The goal is the biaxial strain in the (0001) plane at which Cd4TeSe3 (P3m1) has an in-plane stress of −1.724 GPa, to within 0.200 GPa. Each run uses PBE in VASP 6.6.1. Calculations can be done for -2.4, -1.2, +1.2 and +2.4 % and for no other setting.

We start at −1.2 % and get −0.895 GPa. Current value: too high. Because more stretching needs more tensile stress, we move to −2.4 %. Result: −1.799 GPa. The target is −1.724 GPa, and this result lies within the tolerance. We stop here. For exactly −1.724 GPa, interpolation suggests about −2.30 %.